The exercise asked which of 11 crystals of space group P6_3/mmc had an elastic constant C33 of 320.5 GPa, within 10.0 GPa. The elastic constant C33 was calculated with PET-OMat-S in UPET, one candidate at a time.

From earlier calculations, the volume per atom was available for all candidates, as shown here.

\begin{tabular}{lr}
\hline
candidate & volume per atom (Å³) \\
\hline
Hf4GaN3 & 13.63 \\
RbBiTe2 & 39.97 \\
Na2SnPb & 31.07 \\
AlW3C2 & 12.51 \\
TiIn3C3 & 15.54 \\
Zr2NbC & 17.39 \\
Pt2Sn3 & 22.35 \\
ScWC2 & 11.19 \\
ScMoC2 & 11.11 \\
ScTi2N & 15.26 \\
BaMoS3 & 23.34 \\
\hline
\end{tabular}

The choice was guided by earlier results for crystals of space group P6_3/mmc: among them, a larger volume per atom mostly came with a lower elastic constant C33.

We began with BaMoS3 and obtained 126.1 GPa. Since the value was below the target, the search moved to a smaller volume per atom with ScMoC2, at 11.11 Å³, which gave 348.0 GPa. Treating the last two results as lying on a straight line suggested a volume per atom of about 12.63 Å³, so AlW3C2, with 12.51 Å³, was calculated next, yielding 325.6 GPa. The result was within the tolerance of the target, which identified this crystal as the one sought.